I looked for a density of 21.6 g/cm³, within 0.5 g/cm³, among 11 crystals that contain iridium. Each candidate was calculated in turn, using PBE in VASP.

Each candidate's mean atomic mass was already available:

| candidate | mean atomic mass (u) |
|---|---|
| Al4NiPtIrRu (Pmmm) | 82 |
| V3IrO6 (R3m) | 44 |
| Ta2IrW (P4/mmm) | 184 |
| ZnIr3N (Pm-3m) | 131 |
| Pd2PtIrSi4 (Pm) | 89 |
| Al4NiIr2Ru (Pmmm) | 82 |
| LiScIr4O8 (F-43m) | 68 |
| Ba2Ir2N3F3 (Fmm2) | 76 |
| Ni2PtIrSi4 (Pm) | 77 |
| PtIr3 (Cmmm) | 193 |
| MnNi5Ir6 (P4/mmm) | 125 |

The choice follows a trend seen for crystals that contain iridium: where the mean atomic mass is higher, the density is mostly higher too.

The first run was for Al4NiIr2Ru. It gave a density of 10.2 g/cm³. The value was too low, so the next candidate needed a higher mean atomic mass. Ta2IrW has 184 u. Its result was 18.3 g/cm³. That falls short. A crystal with a higher mean atomic mass should help, so I ran PtIr3, whose mean atomic mass is 193 u. It gave 21.7 g/cm³. This one fits, so I stopped here.